## Search among crystals of space group I4mm that contain nitrogen for a chosen density

Among 10 crystals of space group I4mm that contain nitrogen, one is sought whose density lies within 0.200 g/cm³ of 8.661 g/cm³. Candidates are calculated one after the other, using PET-OMat-S in UPET. For all candidates, the mean atomic mass is known in advance. It is listed here.

```
candidate   mean atomic mass (u)
Hf2Ti2NbN5                 61.57
HfTi3CrN5                  44.41
ScAlInN3                   38.13
Hf2Ti2MoN5                 61.87
YGaInN3                    52.58
WMoN2                      76.95
YSc3InN5                   40.86
ZrHf2CN2                   81.37
Ti2TaC2N                   52.45
Ti2MoCN2                   38.62
```

For crystals of space group I4mm that contain nitrogen, the mean atomic mass and the density mostly rise together. Earlier results show this. The choice of the next candidate follows it.

First candidate: YSc3InN5, with a density of 5.411 g/cm³. Below the target. The search turns to Hf2Ti2NbN5, whose mean atomic mass is 61.57 u, a higher value. Its result is 9.424 g/cm³. Above the target. The search turns to YGaInN3, whose mean atomic mass is 52.58 u, a lower value. Its result is 6.802 g/cm³. This search ends with no crystal found. It used three runs. The wanted mean atomic mass is expected between 52.58 u and 61.57 u, based on the results and the search rule. The candidates not yet computed all fall outside that range. The best result is 9.424 g/cm³, obtained for Hf2Ti2NbN5.